This search targets a band gap of 4.07 eV, within 0.02 eV, for Al2Ga2SiO8 (Cm). The variable is the biaxial strain in the (001) plane, and r2SCAN calculations in VASP supply each value. Only the settings -0.75, 0, +0.75 and +1.5 % enter the calculations, so the answer must come from among them.

At 0 %, the first calculation yields 4.13 eV. This is too high, and a single run does not show which way to go, so a second run follows at +0.75 %. It gives 4.03 eV. The neighbouring settings 0 % and +0.75 % give results on either side of 4.07 eV, but neither falls within the tolerance. The closer of the two is +0.75 %, with 4.03 eV. A straight line between the two results reaches the target at about +0.45 %.